**A crystal with a chosen minimum direct gap, picked from crystals of four elements**

Search over 10 crystals of four elements for a minimum direct gap of 1.907 eV, within 0.050 eV. Method: LDA. Program: PySCF. One candidate per run. Before these calculations, all structures had been relaxed with PBEsol. For every candidate, the mean atomic mass is already known. It is listed below.

\begin{tabular}{lrr}
\hline
candidate & structure & mean atomic mass (u) \\
\hline
Ba2TaBiO6 & Pmm2 & 76.1 \\
Ba2AlSbO6 & Fm-3m & 51.9 \\
Li2SiPbO4 & P3\_121 & 39.1 \\
Cs2AgPCl6 & Fm-3m & 61.7 \\
Ca2AlSbO6 & Fm-3m & 32.5 \\
Ge2SnTe2Se & Cm & 99.7 \\
Sr2AlSbO6 & Fm-3m & 42.0 \\
TlPbI2Br & P2\_1/m & 149.1 \\
BaZrCl2O2 & P4mm & 55.2 \\
Ba2ScTaO6 & Pmm2 & 59.7 \\
\hline
\end{tabular}

For crystals of four elements, earlier results indicate that the minimum direct gap is mostly smaller where the mean atomic mass is higher. The search uses this to decide which candidate to try.

Starting with Li2SiPbO4 gives a minimum direct gap of 3.104 eV.

The result is above the target. Ge2SnTe2Se has a higher mean atomic mass (99.7 u) and is tried next. It gives 0.265 eV.

A straight line through the last two points meets the target near a mean atomic mass of 64.7 u. Among those left, Cs2AgPCl6 is nearest with 61.7 u. Its result is 1.851 eV.

By a straight line through the two latest results, the target lies near a mean atomic mass of 60.4 u. Ba2ScTaO6 is closest among the rest, at 59.7 u, and gives 1.561 eV.

The rule of thumb fails for Ba2ScTaO6. Its result lies further from the target. Other things than the mean atomic mass matter too. Search continues. Since the result is too low, we turn to Sr2AlSbO6, which has a lower mean atomic mass (42.0 u). It gives 1.897 eV.

This is the crystal searched for. The search ends.